Here, 9 crystals of space group P312 that contain oxygen are candidates. One of them should have a band gap of 0.90 eV, within 0.06 eV. The candidates are calculated one by one with PBE, using VASP. For each candidate, volume per atom has already been calculated. The results are given in the table.

| candidate | volume per atom (Å³) |
|---|---|
| CaMoGeO6 | 12.77 |
| PbSbAsO6 | 14.25 |
| AlInCu2O4 | 12.18 |
| NbGeAsO6 | 12.62 |
| LuTiSO6 | 11.04 |
| LiNiClO6 | 9.97 |
| HgSbAsO6 | 13.00 |
| SrMoGeO6 | 13.82 |
| BaMoGeO6 | 15.03 |

Earlier results for crystals of space group P312 that contain oxygen show that those with a larger volume per atom mostly have a larger band gap. This is used to guide the choice.

The first candidate is BaMoGeO6. Its band gap comes out as 1.66 eV. The value is too high. The next candidate, SrMoGeO6, has a smaller volume per atom (13.82 Å³). For it, 1.89 eV is obtained. Against the rule of thumb, SrMoGeO6 led away from the target. Clearly, the volume per atom does not decide everything. Further candidates are tried. A result that high called for a smaller volume per atom. The next candidate, AlInCu2O4, with a volume per atom of 12.18 Å³, gave 0.83 eV. A linear estimate points to a volume per atom of about 12.29 Å³. Among the remaining crystals, NbGeAsO6 is closest (12.62 Å³). For it, 0.93 eV is found. The target of 0.90 eV is met by this crystal. The search stops here.